# Worked problem: a target shear modulus among crystals that contain magnesium

Sought is a crystal among 14 crystals that contain magnesium whose shear modulus lies within 1 GPa of 41 GPa. Calculations use PET-OMAD-S in UPET, one candidate after another.

Given data: the volume per atom of every candidate, taken from earlier calculations.

```
candidate       structure  volume per atom (Å³)
Ca2MgS3             P-3m1                 20.58
Mg3CdTe4               Pm                 33.57
Mg3Cu3Sb4           P-43m                 23.86
MgZn2CdTe4           P3m1                 30.85
MgHgS2                 Cm                 23.85
MgZn5Te6             Pmm2                 28.84
Ca2MgSe3            P-3m1                 23.48
Mg4SiSn            P4/mmm                 23.22
Ca2MgTe3            P-3m1                 29.19
Mg3Cd5Hg2Se8S2         Pm                 26.93
Ca2Mg4Bi3P           P3m1                 27.21
Li3MgCd4            P-4m2                 18.39
MgZnAu6            P4/mmm                 16.45
CaMgO2               R-3m                 11.40
```

Earlier results for crystals that contain magnesium show that those with a larger volume per atom mostly have a lower shear modulus. This guides the choice of the next candidate.

1. The first candidate is MgZn5Te6, with a shear modulus of 20 GPa.
2. Too low. Next is Ca2MgSe3, chosen for its smaller volume per atom of 23.48 Å³, and it gives 34 GPa.
3. By a linear estimate from the last two results, the target lies at a volume per atom near 20.80 Å³. Closest among the rest is Ca2MgS3, at 20.58 Å³, which gives 41 GPa.

That matches the target of 41 GPa, and the search stops after three runs.